A crystal with a target volume per atom among crystals that contain oxygen

The question is which of 13 crystals that contain oxygen has a volume per atom of 15.1 Å³, within 0.3 Å³. The volume per atom is calculated with PBEsol in VASP 6.6.1, one candidate at a time.

The mean atomic mass of each candidate is already known and is listed below.

\begin{tabular}{lrr}
\hline
candidate & structure & mean atomic mass (u) \\
\hline
La4NiO8 & Cmmm & 57 \\
Ca2MgP2O8 & R-3m & 23 \\
Ca2NbAlO6 & Fm-3m & 30 \\
AlBiO4 & I-4 & 50 \\
Zr4Zn3SnO12 & Im-3 & 44 \\
TiHClO & Pmm2 & 25 \\
LiCu7O4 & C2/m & 43 \\
LaPb2BiO6 & R-3 & 86 \\
MgHfO3 & cubic perovskite & 50 \\
Rb2Al2Sb2O7 & P-3m1 & 45 \\
Ba3HfPb2O9 & Amm2 & 77 \\
TaBi2PO8 & P2/c & 63 \\
SiCO4 & P6\_3 & 17 \\
\hline
\end{tabular}

For crystals that contain oxygen, earlier results show a larger volume per atom mostly in those with a higher mean atomic mass. The search follows this.

I started with SiCO4. Its volume per atom comes out as 11.6 Å³. Since the value is too low, the next choice is LiCu7O4, whose mean atomic mass is higher at 43 u. The result is 12.5 Å³. The result is below the target, so I took TaBi2PO8, with a higher mean atomic mass of 63 u. It gives 14.3 Å³. The linear estimate from the last two results is a mean atomic mass of about 72 u. The closest remaining candidate is Ba3HfPb2O9, at 77 u, giving 15.2 Å³. So this crystal is the one that was wanted, and no further candidates need to be checked.